Among 11 crystals of space group Cm, the one with a density of 5.41 g/cm³, within 0.05 g/cm³, is sought. Candidates are calculated one after another with PBEsol+D3, using SIESTA.

The candidates and their known mean atomic mass are listed below.

<table>
<tr><th>candidate</th><th>mean atomic mass (u)</th></tr>
<tr><td>GaAlAs2</td><td>61.64</td></tr>
<tr><td>Sb4Te2Se3S</td><td>101.12</td></tr>
<tr><td>In6SbAs2P3</td><td>87.79</td></tr>
<tr><td>In3Se2S</td><td>89.08</td></tr>
<tr><td>Sb4TeSe3S2</td><td>91.57</td></tr>
<tr><td>Ga3SbAsP</td><td>72.80</td></tr>
<tr><td>Ga6PN5</td><td>43.28</td></tr>
<tr><td>In6SbAs3P2</td><td>91.45</td></tr>
<tr><td>MgZn2O3</td><td>33.84</td></tr>
<tr><td>GaInAsP</td><td>72.61</td></tr>
<tr><td>Mg3Zn2CdO6</td><td>34.34</td></tr>
</table>

For crystals of space group Cm, a higher mean atomic mass has in earlier results usually been accompanied by a higher density. The next candidate was selected accordingly.

1. The first calculation, for Sb4TeSe3S2, yields a density of 5.87 g/cm³.
2. The value exceeds the target. The next candidate therefore has a lower mean atomic mass: GaInAsP, at 72.61 u, which gives 5.03 g/cm³.
3. A linear estimate from the last two results places the target near a mean atomic mass of 81.19 u. The closest remaining candidate is In6SbAs2P3 (87.79 u), which gives 5.29 g/cm³.
4. A linear estimate based on the two most recent results suggests a mean atomic mass near 94.80 u. Calculated next is In6SbAs3P2, the nearest remaining at 91.45 u, giving 5.39 g/cm³.

As the result lies within the tolerance, the search ended with this crystal.